# Finding the pressure that gives MgAg (CsCl type) the wanted volume per atom

We look for the pressure that brings the volume per atom of MgAg (CsCl type) to 16.7 Å³, to within 0.1 Å³, calculating with PBEsol in VASP. Calculations were possible only at 0, 5, 10 and 15 GPa.

Starting with 0 GPa, we get 17.7 Å³. The value so far is too high. Since pressure lowers the volume per atom, the next setting should lie on the side that corrects this, so we try 5 GPa, which gives 16.7 Å³. Since the result now agrees with the target within the tolerance, no further runs are needed.